For C (P6_3/mmc), the question was which strain along [1-100] under uniaxial stress would bring the mean nearest-neighbour distance to 1.4285 Å, within 0.0007 Å. Runs with rVV10 in the unnamed code were made to settle it. Calculations were limited to the settings -0.75, 0, +0.75 and +1.5 %.

We began at 0 % and obtained 1.4262 Å. The result so far was too low. Since stretching a crystal usually moves its atoms apart, the next run used +0.75 %, which gave 1.4284 Å. The result was close enough to 1.4285 Å, within the tolerance, and the search stopped here.